This section looks for a minimum direct gap of 1.05 eV, within 0.10 eV, among 12 crystals of space group P4/nmm. We compute the minimum direct gap of each candidate separately, with HSE06 in VASP 6.6.1. Before these calculations, the structures were relaxed with a different method, r2SCAN+rVV10. The known mean atomic mass of the candidates is as follows.

| candidate | mean atomic mass (u) |
|---|---|
| BaO | 77 |
| SnPbF4 | 67 |
| PbSe | 143 |
| AgPbBrO | 103 |
| PbO | 112 |
| PbIF | 118 |
| ZnSe | 72 |
| SrO | 52 |
| PbS | 120 |
| GeO | 44 |
| SnPbBr4 | 108 |
| Cd2SeS | 84 |

Earlier work on crystals of space group P4/nmm shows a trend. A higher mean atomic mass mostly comes with a smaller minimum direct gap. The next candidate is chosen with this in mind. First comes PbS. Its result is 1.41 eV. The result is too high. We turn to a higher mean atomic mass and choose PbSe (143 u). It yields 1.12 eV. This is the crystal that was looked for. The search took two runs.